Among 11 sheets that contain bromine, the aim was to find one with an energy above the bulk of 0.34 J/m² within 0.01 J/m². The energy above the bulk was calculated for one candidate at a time with rVV10 in the unnamed plane-wave code. Earlier calculations had given the mean nearest-neighbour distance of every candidate. These values are collected in the following table.

| candidate | form | mean nearest-neighbour distance (Å) |
|---|---|---|
| CdFeBr4 | single layer | 2.6922 |
| CrCoS2Br2 | single layer | 2.3791 |
| GePbI2Br2 | 3 layers | 2.9873 |
| CoSBr | 2 layers | 2.3187 |
| MoTe4Br | 2 layers | 2.8108 |
| PbBr2 | 2 layers | 3.0821 |
| MnNiBr2Cl2 | 2 layers | 2.5177 |
| BiBrO | 3 layers | 2.6520 |
| MnFePBr | 2 layers | 2.3425 |
| Ge2BrN | single layer | 2.1999 |
| NiBr2 | 2 layers | 2.5711 |

Earlier results for sheets that contain bromine had shown a tendency for those with a larger mean nearest-neighbour distance to have a lower energy above the bulk, and the search made use of this. The search began with MnNiBr2Cl2, which gave 0.27 J/m². The result was too low, so a crystal with a smaller mean nearest-neighbour distance was chosen next: CoSBr, with a mean nearest-neighbour distance of 2.3187 Å. It gave 0.39 J/m². A straight line through the last two results placed the target at a mean nearest-neighbour distance of about 2.4016 Å. Of the remaining candidates, CrCoS2Br2 came closest (2.3791 Å) and gave 0.34 J/m². This crystal was therefore the one sought, and the search ended.